The question here is which of 15 crystals of space group I4/mmm has a formation energy of -2.98 eV/atom, within 0.03 eV/atom, where the formation energy is calculated with LDA in GPAW one candidate at a time. From previous calculations we already know the mean nearest-neighbour distance of each candidate. These values are listed here.

| candidate | mean nearest-neighbour distance (Å) |
|---|---|
| TlCu2Se2 | 2.5886 |
| SrAg2Sn2 | 2.8756 |
| CaCu2Ge2 | 2.5361 |
| TaW2 | 2.7235 |
| K2CaH4 | 2.2958 |
| Ta2O5 | 1.8888 |
| SrAg2Ge2 | 2.6845 |
| AlCu3 | 2.5209 |
| VGe2 | 2.6103 |
| SrAg2Si2 | 2.6074 |
| NbSi2 | 2.6569 |
| PdBi2 | 2.9267 |
| ZrPd2Si2 | 2.4529 |
| VMo2 | 2.6296 |
| HfNi2Si2 | 2.3464 |

For crystals of space group I4/mmm, earlier results suggest that the mean nearest-neighbour distance and the formation energy mostly rise together, so those with a larger mean nearest-neighbour distance tend to have a higher formation energy. This guides the choice.

The first candidate is ZrPd2Si2, and its formation energy comes out as -0.87 eV/atom.

The target lies below this value. The next crystal should have a smaller mean nearest-neighbour distance, and Ta2O5, at 1.8888 Å, is chosen. Its result is -2.99 eV/atom.

Since the result agrees with the target value, -2.98 eV/atom, within the tolerance, this is the crystal we wanted.